# Crystals of space group R3m screened for a target Debye temperature

Calculations with MACE-MPA-0 in MACE are used to search 8 crystals of space group R3m. The target is a Debye temperature of 665.45 K, with a tolerance of 20.00 K. One candidate is calculated at a time.

Each candidate's mean nearest-neighbour distance is available from earlier calculations. These values appear in the table that follows.

```
candidate,mean nearest-neighbour distance (Å)
Al2CuAg,2.6564
Al3B2As3P2,2.2064
CsScPBr,2.9533
MgAlGa3CdSe8,2.5902
AlIn3Sb3As,2.6600
Co2NiRuSi8,2.3304
Si7GeSnC7,1.9626
Mg4Zn3O7,2.1349
```

Earlier results for crystals of space group R3m show a pattern. Those with a larger mean nearest-neighbour distance mostly have a lower Debye temperature. This guides the choice of candidates.

First, Co2NiRuSi8 is calculated. Its Debye temperature is 398.00 K. The value is too low. A smaller mean nearest-neighbour distance is called for, so Si7GeSnC7 comes next (1.9626 Å). The result is 654.18 K. With this result the target is met. The search ends here.